### Finding the pressure at which CdSe (wurtzite) reaches a target density

Goal: find the pressure that gives CdSe (wurtzite) a density of 6.39 g/cm³, to within 0.03 g/cm³. Method: PBEsol+D3 in SIESTA. Only 0, 2, 4, 6 and 8 GPa can be used as settings.

The first run is at 0 GPa. It gives 5.77 g/cm³. The current result is too low. We know that pressure raises the density. So we move to 4 GPa. The result there is 6.11 g/cm³. A straight line through the last two runs reaches the target at about 7.3 GPa. The nearest available setting is 8 GPa. It gives 6.40 g/cm³. This meets the target. At 8 GPa, the value is 6.40 g/cm³. The search took three runs.